Among 9 crystals of space group P4mm, one with a maximum zone-centre phonon frequency without LO shift of 479.2 cm⁻¹ within 20.0 cm⁻¹ is searched for. Each candidate is calculated in turn with PBE+D3(BJ) using Quantum ESPRESSO 7.5. The volume per atom of each candidate is known from earlier calculations and is listed below.

| candidate | volume per atom (Å³) |
|---|---|
| LiAsO2 | 11.89 |
| Cu2ICl | 21.44 |
| Au2ICl | 25.19 |
| TlSbO2 | 18.68 |
| ZnPb3O4 | 18.25 |
| NaBiO2 | 15.17 |
| Ca2H2BrCl | 17.50 |
| KBiO2 | 17.43 |
| LiBiO2 | 13.78 |

Among crystals of space group P4mm, a larger volume per atom has mostly been found together with a lower maximum zone-centre phonon frequency without LO shift in earlier calculations, and the search is guided accordingly.

1. TlSbO2 is calculated first, giving 439.8 cm⁻¹.
2. Since the value is too low, ZnPb3O4 is calculated next for its smaller volume per atom of 18.25 Å³. The result is 476.1 cm⁻¹.

This crystal is therefore the one that was sought, and the search ends.